Calculations with PBE in VASP are used to find at which biaxial strain in the (001) plane the density of Zr2Ni (I4/mcm) comes to 7.13 g/cm³, within 0.01 g/cm³. Calculations can be done at -1.6, -0.8, 0, +0.8 and +1.6 % only.

The first run, at 0 %, gives 7.23 g/cm³.

The value so far is too high. Since stretching a crystal usually lowers its density, the next setting is +1.6 %. It gives 7.13 g/cm³. That is close enough to 7.13 g/cm³. No further runs are needed.